This part of the report searches 8 films with (001) faces for one with an electron affinity of 3.332 eV, within 0.100 eV, and the electron affinity of each candidate is calculated in turn with BLYP in Quantum ESPRESSO. All calculations were done on structures that had previously been relaxed with PBEsol. The band gap of each candidate is already known from earlier calculations and is listed in the table below.

```
candidate      crystal structure                     film  band gap (eV)
Ta3N5(001)                  Cmcm                   15.4 Å            1.2
HfO2(001)                 P2_1/c                   10.3 Å            3.8
Sr3Zn2S5(001)                  –  15 Å, Zn at the surface            0.2
SrS(001)                       –  15 Å, Sr at the surface            2.5
ScInO3(001)                 C2/m                   13.1 Å            2.8
Sr3Cd2S5(001)                  –  15 Å, Cd at the surface            0.4
Sr3Pb2S5(001)                  –  15 Å, Pb at the surface            1.4
ScAlN2(001)             I4_1/amd                    8.3 Å            1.5
```

Previous results for films with (001) faces reveal a tendency for a larger band gap to accompany a smaller electron affinity, and the candidates were chosen with this in mind.

I started with Sr3Cd2S5(001), and its electron affinity comes out as 5.385 eV.

This is too high, so the next candidate should have a larger band gap: SrS(001), with a band gap of 2.5 eV, which gives 1.779 eV.

A straight line through the last two results puts the target at a band gap of about 1.6 eV. Of the remaining candidates, ScAlN2(001) comes closest with 1.5 eV, and it gives 2.078 eV.

This is too low, so the next candidate should have a smaller band gap: Ta3N5(001), with a band gap of 1.2 eV, which gives 3.278 eV.

That is within the tolerance, which identifies this crystal as the one being searched for.